Calculations with PBEsol in VASP were used to find the strain along [110] under uniaxial stress that brought the volume per atom of AlInAs2 (P-4m2) to 25.387 Å³, within 0.009 Å³. Settings available for the runs: -0.8, 0, +0.8 and +1.6 %. Nothing in between could be run.

Started at +1.6 %. Result: 25.512 Å³. Result too high. Because stretching a crystal usually gives it more volume, the search moved to 0 %, which returned 25.388 Å³. This result was close enough to the target of 25.387 Å³, within the tolerance, and the search was finished.